**A screen of crystals that contain zirconium by elastic constant C13**

We look for a crystal with an elastic constant C13 of 146.69 GPa, allowing 7.00 GPa, among 15 crystals that contain zirconium. One candidate at a time is calculated with SevenNet-l3i5 in SevenNet 0.13.0. Previous calculations provide the volume per atom of each candidate. They are listed in the table below.

```
candidate   structure  volume per atom (Å³)
Zr2Hf3NO4         R3m                 12.28
ZrHfNb2O8        P422                 11.34
Zr2GaNi8Ag        R3m                 13.21
Zr4NbN5          R-3m                 12.02
Zr7NbC4           R3m                 17.54
ZrSiC2         P6_3mc                 13.85
Zr5Al2C3         R-3m                 16.68
Zr3VMo2N6        P3m1                 11.19
ZrMoCN           P3m1                 11.86
Zr3GaMo3Sn         R3                 18.46
Sr2ZrTiO6      P4/mmm                 13.60
Mg2ZrHfO6      P4/mmm                 13.81
Zr2Hf3B4N         R3m                 13.84
ZrTiZn2O6          R3                 11.43
ZrCrSb2         P-3m1                 22.71
```

For crystals that contain zirconium, previous results suggest a simple guide: where the volume per atom is larger, the elastic constant C13 is mostly lower. The candidates are picked with this in mind.

1. The search starts with Zr3VMo2N6, which gives 225.88 GPa.
2. The value is too high. A larger volume per atom should help, so ZrSiC2 (13.85 Å³) is next. Its result is 89.00 GPa.
3. A linear estimate through the last two results gives a volume per atom of about 12.73 Å³. Next is Zr2Hf3NO4, with 12.28 Å³, the closest among the remaining candidates. The result is 256.64 GPa.
4. The last two points, on a straight line, reach the target at a volume per atom near 13.31 Å³. The nearest candidate still untried is Zr2GaNi8Ag (13.21 Å³), which gives 147.54 GPa.

The search ends with this crystal, after four runs.